We look for the strain along [11-20] under uniaxial stress at which Ga6In2Se5S3 (P3m1) has a band gap of 1.41 eV, within 0.01 eV. The runs use HSE06@PBE in GPAW 26.7.0. Before these calculations, the structures were relaxed with PBE+D3(BJ). The calculations are restricted to the settings -1.6, -0.8, 0, +0.8 and +1.6 %.

The search begins at -0.8 %, where the value is 1.55 eV. Since the value exceeds the target and one run gives no direction, the next run is at +0.8 %. The result is 1.41 eV. The tolerance is met, so no further run is needed.